Our question is at what strain along [010] under uniaxial stress the density of HfTi2MoC4 (C2/m) reaches 8.229 g/cm³, allowing a tolerance of 0.010 g/cm³. To answer it, we run calculations with PBEsol in VASP. Only -2.4, -1.2, 0, +1.2 and +2.4 % are available as settings for the runs, and any answer must be chosen from among them.

The first run is made at 0 % and gives a value of 8.278 g/cm³. With a value that is too high, we can use what physics tells us to pick the next setting. In this case stretching a crystal usually lowers its density, which points toward +1.2 %, and that setting gives 8.224 g/cm³. That result is close enough to the target, 8.229 g/cm³, and the search ends after two runs.